The task was to identify which of 14 crystals that contain vanadium has a density of 13.30 g/cm³ within 0.20 g/cm³. The density was computed successively for individual candidates with SOGGA in VASP. The known values of the mean atomic mass for the candidates are given in the following table.

| candidate | structure | mean atomic mass (u) |
|---|---|---|
| V3W | Fm-3m | 84 |
| TiVN | P4/nmm | 38 |
| V4Pd5Pt3 | C2 | 110 |
| YVO4 | I4_1/a | 34 |
| V3Ni | Pm-3n | 53 |
| VRu3 | Cu3Au type | 89 |
| TiVC | P4/nmm | 37 |
| Ta2V2CN | P3m1 | 82 |
| Nb2VNi | Ama2 | 74 |
| VZn2N3 | Cmc2_1 | 37 |
| TiVAs | P4/nmm | 58 |
| TiVCN | P4mm | 31 |
| TaVNi6 | Pmm2 | 73 |
| NbV5Ni2 | P-4m2 | 58 |

Earlier results establish a tendency within crystals that contain vanadium: those with a higher mean atomic mass mostly have a higher density. The candidates were chosen with this in mind. The calculation for VZn2N3, taken first, gives 5.49 g/cm³. The value lies below the target. The next candidate, V4Pd5Pt3, has a higher mean atomic mass of 110 u and gives 13.23 g/cm³. This crystal thus satisfies the target of 13.30 g/cm³ within the tolerance and is the one sought.